# Target band gap for Al2O3 (C2/m): a search over share of Al replaced by Ga

I search for the share of Al replaced by Ga that brings the band gap of Al2O3 (C2/m) to 5.05 eV ± 0.10 eV, calculating with HSE06@PBE in GPAW. The crystal structures were relaxed beforehand with PBEsol. Available settings: 0, 25, 50, 75 and 100 %. Calculations at other settings are not possible.

Run one, at 0 %: 6.49 eV. My first run used the setting at one end of the range, and its result came out too high. That leaves only settings on one side, so I ran 25 % next, which gives 5.64 eV.

From a straight line through the last two points, the target lies at roughly 42 %. I use 50 % and get 5.06 eV. This result lies within the tolerance of the target, and I stop after three runs.